We ask at which share of Ta replaced by Nb the band gap of K3Ta3B2O12 (P-62m) reaches 2.135 eV, within 0.030 eV, and answer with PBEsol calculations in Quantum ESPRESSO. We treat the settings as a discrete list: 0, 33.3, 66.7 and 100 %. A run at any value outside this list is not possible.

We start with 0 % and obtain 2.735 eV. Our first choice is the setting at one end of the range, and the result is too high. Only one side is left to search. We continue with 33.3 %, which gives 2.448 eV. The last two runs, joined by a straight line, put the target at about 70 %. We take 66.7 % as the nearest setting and find 2.261 eV. A straight line through the last two runs reaches the target at about 89 %. The nearest available setting is 100 %, which gives 2.126 eV. This is within the tolerance, so the search stops here.